Finding the biaxial strain in the (001) plane at which MgAlGaO4 (Imma) reaches a target minimum direct gap

Using VASP at the PBE level, I search for the biaxial strain in the (001) plane that brings the minimum direct gap of MgAlGaO4 (Imma) to 3.65 eV, with a tolerance of 0.02 eV. The settings available to me were -2, -1, 0, +1 and +2 %, and I have no results in between.

At -2 %, the first calculation yields 3.97 eV.

I began at an extreme of the setting range and obtained a value above the target. That left settings on one side only, and I continued with -1 %, which yielded 3.86 eV.

The last two runs, joined by a straight line, put the target at roughly +0.9 %. At +1 %, the nearest available setting, I find 3.64 eV.

This matches the target of 3.65 eV within the tolerance, so I stopped the search after three runs.